The task is to find a crystal with a band gap of 1.30 eV, within 0.08 eV. There are 11 crystals that contain aluminium to choose from. We calculate them one by one with r2SCAN+rVV10 in VASP 6.6.1.

We already have the mean nearest-neighbour distance for all candidates from earlier calculations. They are listed below.

```
candidate	structure	mean nearest-neighbour distance (Å)
Al2GaSbP2	P3m1	2.41
Sc2AlInN4	Cmmm	2.17
AlGaPN	I-4m2	2.29
NbAl3	I4/mmm	2.71
InAlN2	P3m1	1.95
InAlSb2	P-4m2	2.72
LaScAl2O6	P4/mmm	1.98
YSc2AlN4	Pmm2	2.20
Y2AlBN4	Cm	1.77
Al3Ir	Cu3Au type	2.71
ZrNb3Al2C2	P3m1	2.38
```

The mean nearest-neighbour distance helps us here. In earlier results for crystals that contain aluminium, crystals with a larger mean nearest-neighbour distance mostly had a smaller band gap.

1. The search begins with Al2GaSbP2, which gives 0.26 eV.
2. This is too low. So we pick a crystal with a smaller mean nearest-neighbour distance: InAlN2, with 1.95 Å. It gives 1.36 eV.

It is within the tolerance, so the search ends with this crystal.